Search over thickness of a film with (100) faces for the electron affinity of Mg3ZnO4 (I4/mmm)

The aim was an electron affinity of 2.66 eV for Mg3ZnO4 (I4/mmm), with a tolerance of 0.01 eV, reached by varying the thickness of a film with (100) faces. All runs were done in Quantum ESPRESSO at the PBE level. Runs were available for 4.3, 6.4, 8.5 and 10.7 Å, and only for these.

A first run was made at 6.4 Å. It gave 2.57 eV. A second run was made at 8.5 Å, because the value was too low and one run did not show the direction. This run gave 2.51 eV. The last step went the wrong way, so 4.3 Å, on the other side, was run next. It gave 2.66 eV. This was within the tolerance, and the search ended after three runs.